# Selecting among crystals of three elements by their band gap

Which of 8 crystals of three elements has a band gap of 1.8 eV, within 0.1 eV? The band gap was calculated for one candidate at a time with B3LYP in the unnamed plane-wave code. The geometries were taken from an earlier relaxation performed with PBE+D3(BJ). Each candidate is listed below together with its known mean atomic mass.

\begin{tabular}{lr}
\hline
candidate & mean atomic mass (u) \\
\hline
ZnSn3O4 (Pmm2) & 60.69 \\
GaAuF4 (Cmmm) & 57.11 \\
WTeSe (R3m) & 130.14 \\
ZnSn3O4 (P-1) & 60.69 \\
ScAuF4 (Cmmm) & 52.99 \\
InCuCl4 (P2/m) & 53.36 \\
ZnSn3O4 (Fmm2) & 60.69 \\
InAuF4 (Cmmm) & 64.63 \\
\hline
\end{tabular}

Within crystals of three elements, the mean atomic mass and the band gap have mostly moved in opposite directions in earlier results, those with a higher mean atomic mass having a smaller band gap. The next candidate is chosen accordingly.

A first calculation on ZnSn3O4 (P-1) yields 2.1 eV.

To lower the result, a candidate with a higher mean atomic mass is needed. InAuF4, at 64.63 u, gives 1.8 eV.

The result falls within the tolerance, so this crystal is the one that was looked for, and the search ends after two runs.